### A search for a given estimated Vickers hardness among crystals of space group I-4m2 that contain antimony

The goal is an estimated Vickers hardness of 3.76 GPa, within 0.06 GPa. There are 8 crystals of space group I-4m2 that contain antimony to choose from, and each is calculated with PET-OMAD-S in UPET 0.3.1 only when needed. Earlier calculations give the bulk modulus of each candidate, listed in the table below.

| candidate | bulk modulus (GPa) |
|---|---|
| Ga3SbAs2 | 57.2 |
| AlIn2Sb2P | 50.6 |
| B3SbAs2 | 120.3 |
| Ga3Sb2As | 52.9 |
| Al2InSb3 | 46.9 |
| In3SbAs2 | 48.0 |
| Al3SbAs2 | 60.4 |
| Al3Sb2As | 54.4 |

For crystals of space group I-4m2 that contain antimony, the bulk modulus and the estimated Vickers hardness mostly rise together in earlier results, with a higher bulk modulus going with a higher estimated Vickers hardness. The choice below follows this.

We start with Ga3SbAs2. Its estimated Vickers hardness comes out as 5.12 GPa. Since the result is too high, we pick a crystal with a lower bulk modulus, namely In3SbAs2 (48.0 GPa), and get 3.29 GPa. The last two results, joined by a straight line, point to a bulk modulus of about 50.4 GPa. Of those left, AlIn2Sb2P with 50.6 GPa is nearest. It yields 3.72 GPa. Since the result lies within the tolerance, the search is over and this crystal is the one sought.